This section concerns the biaxial strain in the (10-10) plane needed for the in-plane stress of In2SbAs (R3m) to reach −0.026 GPa, within a tolerance of 0.004 GPa. I ran CHGNet 0.3.0 calculations in the chgnet package at successive settings. Calculations can be carried out only at the following settings: -1.5, -0.75, +0.75 and +1.5 %.

I started the search at +0.75 %, which gave −0.006 GPa.
It is known that more stretching needs more tensile stress. As my value so far was too high, I moved to −0.75 %, where the calculation gave −0.029 GPa.
This lies within the tolerance around the target of −0.026 GPa, so I ended the search after two runs.